# Setting the biaxial strain in the (100) plane for a given mean nearest-neighbour distance of Hf2VWO8 (Cmmm)

This page records a search for the biaxial strain in the (100) plane that gives Hf2VWO8 (Cmmm) a mean nearest-neighbour distance of 1.9834 Å, within 0.0006 Å. All runs were made with r2SCAN in the unnamed code. No settings other than -1, 0, +1 and +2 % are accessible for the runs.

First, -1 % is tried. This gives 1.9709 Å. It is known that stretching a crystal usually moves its atoms apart. With the current value too low, the search was therefore moved to 0 %, which gave 1.9748 Å. About +2.2 % is obtained as a linear estimate from the last two runs. +2 % is the nearest setting available, and 1.9830 Å is found there. The target of 1.9834 Å is reached within the tolerance. No further settings were tried.